Calculations with PBE0@PBE in GPAW, one candidate at a time, are used to find which of 9 films with (110) faces has an electron affinity of 3.12 eV, allowing 0.20 eV. All values refer to crystal structures that were relaxed beforehand with PBEsol. Each candidate's band gap has been calculated before, and those values are collected below.

```
candidate      crystal structure                     film  band gap (eV)
In2Ge2O7(110)               C2/m                   15.7 Å          4.118
MgCdSe2(110)               I-42d                   10.6 Å          3.523
InP(110)             zinc blende                    6.2 Å          1.805
BN(110)              zinc blende                    5.1 Å          4.733
Rb4HCl3(110)              P4/mmm                   12.9 Å          4.537
BaCdTe2(110)                   –  10 Å, Cd at the surface          1.573
SrF2(110)               fluorite                   10.2 Å          8.157
PbTe(110)              rock salt                   13.6 Å          1.798
SiGe(110)            zinc blende         11.8 Å, H-capped          2.209
```

Among films with (110) faces, the band gap and the electron affinity tend to move in opposite directions in earlier results, so a larger band gap points to a smaller electron affinity. This helps decide where to look.

First in line is Rb4HCl3(110), with a calculated electron affinity of 0.50 eV. The result falls short, which calls for a crystal with a smaller band gap. The choice falls on BaCdTe2(110), at 1.573 eV, and the calculation gives 5.01 eV. Drawing a straight line through the two latest results suggests a band gap of roughly 2.815 eV. The nearest remaining candidate is SiGe(110), at 2.209 eV, which yields 2.93 eV. The result sits close enough to the target to settle the matter, and the search ends with this crystal after three runs.